Target: a density of 7.77 g/cm³ for Bi2Se3 (R-3m), within 0.01 g/cm³. Parameter: biaxial strain in the (0001) plane. Method: PBE+D3(BJ) in VASP. Only the settings -0.8, 0, +0.8 and +1.6 % can be run.

At +0.8 %, the calculated value is 7.66 g/cm³. The last value is too low. Because stretching a crystal usually lowers its density, the search moves to 0 %. The result there is 7.71 g/cm³.

A straight line through the last two points meets the target at about -0.96 %, so the next run is at -0.8 %, the nearest available setting. It gives 7.77 g/cm³. This meets the target of 7.77 g/cm³ within the tolerance, and the search stops here.